## VMnB2O6 (R-3): locating the biaxial strain in the (0001) plane that yields a chosen volume per atom

Target for this series: a volume per atom of 9.486 Å³ for VMnB2O6 (R-3), within 0.020 Å³, by adjusting the biaxial strain in the (0001) plane. Calculations are done with PBE in the unnamed plane-wave code. No settings other than -1.6, -0.8, 0, +0.8 and +1.6 % could be computed in this series.

Starting at 0 %, the calculation yielded 9.314 Å³. The present result is too low, and because stretching a crystal usually gives it more volume, the appropriate side of the range is clear. The next run, at +1.6 %, returned 9.499 Å³. The target is thus met within the tolerance, and the search concludes.